We search 12 crystals that contain strontium for a product of resistivity and mean free path of 20.880 ×10⁻¹⁶ Ω m², within 0.700 ×10⁻¹⁶ Ω m². Each candidate is calculated in turn with r2SCAN in the unnamed plane-wave code.

The following table lists the volume per atom of the candidates. All values come from earlier calculations.

| candidate | structure | volume per atom (Å³) |
|---|---|---|
| SrNi2Ge2 | I4/mmm | 17.8 |
| SrSi2 | R-3m | 24.9 |
| SrIrGe3 | I4mm | 20.3 |
| Sr2NiCuSb2 | P-6m2 | 25.7 |
| SrZn5 | P6/mmm | 18.2 |
| SrCuO2 | P4/mmm | 13.2 |
| SrPdAs | P6_3/mmc | 23.7 |
| SrLiO2 | P4/mmm | 13.2 |
| Sr3GaO | Pm-3m | 26.9 |
| SrGa2Ag3 | P6/mmm | 20.9 |
| SrMg2InSn | I4mm | 27.9 |
| SrPdGe3 | I4mm | 20.7 |

Among crystals that contain strontium, earlier results link a larger volume per atom to a larger product of resistivity and mean free path in most cases. This guides the search.

For Sr3GaO, the first candidate, the product of resistivity and mean free path is 21.753 ×10⁻¹⁶ Ω m².

The value exceeds the target. A smaller volume per atom is called for. SrSi2 has 24.9 Å³ and gives 62.278 ×10⁻¹⁶ Ω m².

This result goes the wrong way. By the rule of thumb, SrSi2 should have come closer. Clearly the volume per atom is not the only factor. The search continues. Since the result is too high, SrCuO2 comes next. Its volume per atom of 13.2 Å³ is smaller. The calculation gives 20.548 ×10⁻¹⁶ Ω m².

This is the crystal that was looked for. The search took three runs.